This search asks which of 13 gallium-doped crystals has a substitution energy of 0.870 eV to within 0.100 eV. Candidates are calculated one by one with PBEsol, using the unnamed plane-wave code. The table below lists the change in volume per atom of each candidate, taken from earlier calculations.

```
candidate    crystal structure                      defect  change in volume (%)
Al3Ru2                  I4/mmm  Ga-doped, cell of 45 atoms                  0.02
Mo3Sn                    Pm-3n  Ga-doped, cell of 32 atoms                 −1.05
ZrSiC2                     R3m  Ga-doped, cell of 28 atoms                  1.19
Pt4Si3Ge                    Pm  Ga-doped, cell of 32 atoms                  0.27
InPt7                    Fm-3m  Ga-doped, cell of 64 atoms                 −0.45
Si2GeO6                     C2  Ga-doped, cell of 36 atoms                  1.43
Ti10Si3Ge3               P-62m  Ga-doped, cell of 32 atoms                  0.53
Si3GeO8                     C2  Ga-doped, cell of 48 atoms                  1.20
NbAlRu2                Heusler  Ga-doped, cell of 32 atoms                  0.02
TaGe2                   P6_222  Ga-doped, cell of 27 atoms                 −0.10
Hf2Ge                   I4/mcm  Ga-doped, cell of 24 atoms                  0.24
Cd4Te3Se                    Pm  Ga-doped, cell of 32 atoms                 −0.12
In3Ni5AgAu7               Amm2  Ga-doped, cell of 32 atoms                 −1.12
```

Among gallium-doped crystals, a larger change in volume per atom has in earlier results mostly gone with a higher substitution energy, and we use this to pick the next candidate.

Our first choice is Ga-doped Al3Ru2, with a result of 0.484 eV. The result is below the target. Next is Ga-doped Hf2Ge, with a larger change in volume per atom of 0.24 %, which gives 0.689 eV. A straight line through the last two results puts the target at a change in volume per atom of about 0.43 %. Of the crystals left, Ga-doped Ti10Si3Ge3 comes nearest, at 0.53 %, and gives 0.897 eV. The search ends here, since this crystal is the one sought.